This section shows how the shear strain between [001] and [100] needed for a band gap of 0.43 eV in Si7Ge8Sn (P-4m2) can be found by calculation. We accept a deviation of 0.01 eV and use GLLB-SC in GPAW. These calculations start from crystal structures that had been relaxed with PBEsol. The calculations can be carried out only at the following settings: 0, +1.5, +3 and +4.5 %.

Our starting point is 0 %, which gives 0.57 eV. Since the first run sat at the edge of the available settings and its value was too high, the remaining settings all lie on one side. Of these, +1.5 % is tried next and gives 0.55 eV.

We moved the right way, but not far enough. The next run is therefore at +4.5 %, further on, and gives 0.43 eV. Since this value is close enough to the target of 0.43 eV, the search is complete. It took three runs.